We have been determining, by calculation with PBEsol in VASP, which strain along [11-20] under uniaxial stress gives Zr3HfWC5 (R3m) a transverse strain of −0.361 % to within 0.070 %. Our runs are restricted to -3, -1.5, +1.5 and +3 %, which means any answer must come from among these points.

We began at −1.5 % and obtained 0.338 %. The value obtained so far was too high, and since a crystal that is stretched in one direction usually shrinks across it, the search moved to +3 %, which gave −0.650 %. The last two runs, joined by a straight line, point to about +1.7 %. At +1.5 %, the nearest setting we could use, the calculation gave −0.329 %. That is close enough to the target of −0.361 %, and no further runs were needed.